Pressure as a control on the lattice parameter a of Al2GaAs2P (P3m1)

The target is a lattice parameter a of 3.89 Å for Al2GaAs2P (P3m1), within 0.01 Å. We calculate with GFN1-xTB in tblite 0.8.0 to locate the pressure that gives it. Runs are available at 0, 1.5, 3, 4.5 and 6 GPa and at no other setting.

We start at 0 GPa and obtain 3.97 Å. The value so far is too high. Since pressure usually shortens the lattice parameters, the search moves to 3 GPa, which gives 3.91 Å. Drawing a straight line through the last two results places the target near 4.0 GPa. We take 4.5 GPa, the nearest setting we can use, and obtain 3.89 Å. The value is close enough to the target, so the search concludes after three runs.